The task is to find the thickness of a film with (110) faces that brings the minimum direct gap of AlN (zinc blende) to 2.079 eV, within 0.030 eV. Each run is a calculation with PBE in Quantum ESPRESSO. Runs are possible at 4.7, 7.8, 10.9 and 14 Å, and at no other setting.

The first run, at 14 Å, gives 2.791 eV. The value from the first run is too high. That run used the outermost setting, so nothing lies further in that direction. We therefore turn to 7.8 Å, and obtain 2.668 eV. Progress was made, but not enough. Moving further, to 4.7 Å, we obtain 2.099 eV. The target of 2.079 eV is thus met. The search required three runs.

All runs are collected in the following table. They appear in the order of calculation.

| thickness (Å) | minimum direct gap (eV) |
|---|---|
| 14 | 2.791 |
| 7.8 | 2.668 |
| 4.7 | 2.099 |